Goal: a band gap of 5.03 eV for Na2HCl (R-3m), within 0.01 eV, by tuning the biaxial strain in the (0001) plane. Calculations: HSE06@PBE in GPAW 26.7.0. The crystal structures had been relaxed with PBEsol before these calculations. The settings open to me are 0, +1, +2 and +3 %, and nothing else.

The first run, at 0 %, gives 5.08 eV.

My starting point was already at the end of the range, and the result there was too high. That leaves only one direction to go, so the next run was +1 %, which gave 5.03 eV. This is within tolerance, so the search ends after two runs.